C-axis Drude plasma energy target across crystals of two elements

Search across 10 crystals of two elements. Target c-axis Drude plasma energy: 6.18 eV ± 0.20 eV. Each candidate is run with vdW-DF-cx in SIESTA. Earlier calculations supply volume per atom for all candidates, listed below.

```json
[
  {"candidate": "LaI2", "structure": "I4/mmm", "volume per atom (Å³)": 34.435},
  {"candidate": "BiI2", "structure": "I4/mmm", "volume per atom (Å³)": 33.144},
  {"candidate": "NbS2", "structure": "R3m", "volume per atom (Å³)": 18.785},
  {"candidate": "PdTe2", "structure": "CdI2 type", "volume per atom (Å³)": 24.840},
  {"candidate": "NbIr", "structure": "P4/mmm", "volume per atom (Å³)": 15.666},
  {"candidate": "PtTe2", "structure": "CdI2 type", "volume per atom (Å³)": 25.186},
  {"candidate": "SbI2", "structure": "I4/mmm", "volume per atom (Å³)": 31.985},
  {"candidate": "TaS2", "structure": "R3m", "volume per atom (Å³)": 18.742},
  {"candidate": "CuIr", "structure": "P4/mmm", "volume per atom (Å³)": 13.079},
  {"candidate": "TiAl", "structure": "P4/mmm", "volume per atom (Å³)": 16.067}
]
```

The choice follows a trend seen before in crystals of two elements. A larger volume per atom there mostly means a lower c-axis Drude plasma energy.

1. The first crystal calculated is SbI2, with a c-axis Drude plasma energy of 2.96 eV.
2. Result too low. Next candidate NbS2, volume per atom 18.785 Å³, smaller than before. Result 1.83 eV.
3. NbS2 goes the wrong way. Volume per atom alone does not decide the outcome. Result too low. Next candidate CuIr, volume per atom 13.079 Å³, smaller than before. Result 6.14 eV.

The result is close enough to 6.18 eV, so this crystal is the one. Search finished.